We are looking for a band gap of 3.70 eV, within 0.10 eV, among 11 crystals of space group Pmc2_1. The band gap is calculated for one crystal at a time, with LDA in Quantum ESPRESSO. A relaxation with PBEsol provided the crystal structures for these calculations. Each candidate's mean atomic mass is known in advance and listed here.

```
candidate  mean atomic mass (u)
Mn2AsP                    53.94
ZrTiO4                    33.85
BaTi2PbO6                 53.63
Ni2SiGe                   54.53
ZnCdGeO4                  44.92
ScGaN2                    35.67
AlBN2                     16.45
TiSiO4                    23.32
TiWSi2                    71.97
TaNbO5                    50.55
ScAlN2                    24.99
```

For crystals of space group Pmc2_1, earlier results show the mean atomic mass and the band gap mostly moving in opposite directions, so a higher mean atomic mass suggests a smaller band gap. That guides our choice. As a first try we take ScAlN2. The calculated band gap is 1.61 eV. Since the result is too low, AlBN2 comes next. Its mean atomic mass of 16.45 u is lower. The calculation gives 3.97 eV. Using a linear estimate through the last two points, we aim for a mean atomic mass of about 17.43 u. That leads us to TiSiO4, with 23.32 u, and the result is 3.70 eV. The result is close enough, so the search can stop here with this crystal.